PBEsol calculations in SIESTA, one candidate at a time, are used to find which of 9 crystals that contain tantalum has a formation energy of -0.651 eV/atom to within 0.100 eV/atom.

Candidates with their known mean atomic mass:

| candidate | mean atomic mass (u) |
|---|---|
| TaSb2 (C2/m) | 141 |
| Li3TaNb2O9 (Cm) | 35 |
| TaP2 (C2/m) | 81 |
| TaNb7P8 (P2/m) | 67 |
| TaVSi4 (Amm2) | 57 |
| SrCaTa2O6 (I-42m) | 59 |
| TaAlO4 (I4_1md) | 45 |
| TaNbSi2 (R-3m) | 83 |
| Ti3Ta2Cu5 (P3m1) | 82 |

Among crystals that contain tantalum, a higher mean atomic mass has mostly gone with a higher formation energy in earlier results. The search uses this to pick candidates. First candidate: TaNbSi2, formation energy -0.182 eV/atom. Too high, so a crystal with a lower mean atomic mass is next: TaNb7P8 (mean atomic mass 67 u). It gives -0.695 eV/atom. This crystal meets the target within the tolerance. The search stops here.